The aim is to find which of 10 crystals of four elements has a mean nearest-neighbour distance of 3.12 Å, within 0.02 Å. The mean nearest-neighbour distance is calculated with r2SCAN in the unnamed plane-wave code, one candidate at a time. The mean atomic mass of each candidate is known beforehand and appears in the table below.

```
candidate     structure  mean atomic mass (u)
TiNbMo2N4          P3m1                 48.59
K4HfCO6            Imm2                 36.91
Al2W2S7O           Imm2                 55.17
ZnIn2SnO6         P-6m2                 50.97
Y2Sc2InN5          C2/m                 45.26
Ti2NiPtSi2       Pmn2_1                 67.61
Ni4Pd4Si5Ge3         Pm                 63.67
HfTaVC2             R3m                 86.88
NaScBi2Sb2         Amm2                121.57
TiCo4Mo5Si6        Amm2                 58.24
```

In earlier results for crystals of four elements, candidates with a higher mean atomic mass have mostly had a larger mean nearest-neighbour distance. This is used here to narrow the choice. The first candidate is ZnIn2SnO6, and its mean nearest-neighbour distance comes out as 2.04 Å. As the result falls short of the target, we turn to a crystal with a higher mean atomic mass, namely HfTaVC2 (86.88 u), which yields 2.16 Å. To raise the value toward the target, we move to a higher mean atomic mass with NaScBi2Sb2, whose mean atomic mass is 121.57 u. Its result is 3.12 Å. This is the crystal the search was looking for, so no further candidates need to be checked.